# Lattice parameter b of Si3Ge3N8 (Pm) as a function of share of Ge replaced by Hf

This search finds the share of Ge replaced by Hf that brings the lattice parameter b of Si3Ge3N8 (Pm) to 3.143 Å, with a tolerance of 0.008 Å. All runs were done with PBEsol in VASP 6.6.1. Keep in mind that the calculations are available at 0, 33.3, 66.7 and 100 % and at no other settings.

We start at 0 %. This gives 2.994 Å.
Starting from an extreme setting, the first result was too low. Settings on that side are exhausted by definition, so we move inward to 66.7 %. The result there is 3.081 Å.
The last change helped but fell short. Pushing on to 100 % yields 3.145 Å.
This is acceptably close to the target of 3.143 Å, so the search is complete.

The following table gives each run in turn, in the same order as they were made.

```json
[
  {"share replaced (%)": 0, "b (Å)": 2.994},
  {"share replaced (%)": 66.7, "b (Å)": 3.081},
  {"share replaced (%)": 100, "b (Å)": 3.145}
]
```